At which biaxial strain in the plane normal to [001] does the band gap of MgO (rock salt) come to 5.23 eV, within 0.02 eV? This is answered with calculations using r2SCAN in the unnamed plane-wave code. At settings other than 0, +0.5, +1, +1.5, +2, +2.5 and +3 %, no runs could be done.

Starting at 0 % gives a value of 5.68 eV. With the first run at the limit of the range and its value too high, only the settings on the far side were left to try. +0.5 % came next and gave 5.61 eV. A straight line through the last two runs reaches the target at about +3.21 %. The nearest available setting is +3 %, which gives 5.22 eV. The result lies close enough to 5.23 eV to count as a match, and the search stopped here.